Task: find the biaxial strain in the (0001) plane that gave SrPbF4 (R-3m) a band gap of 4.717 eV, to within 0.008 eV. The calculations were done with PBE in FLEUR. Calculations were limited to the settings -2, -1, 0, +1 and +2 %.

A first run was made at 0 %. It gave 4.639 eV.

As the first value was too low and its trend unknown, a second run was made at +2 %, which gave 4.713 eV.

With the result inside the tolerance around the target of 4.717 eV, the search finished after two runs.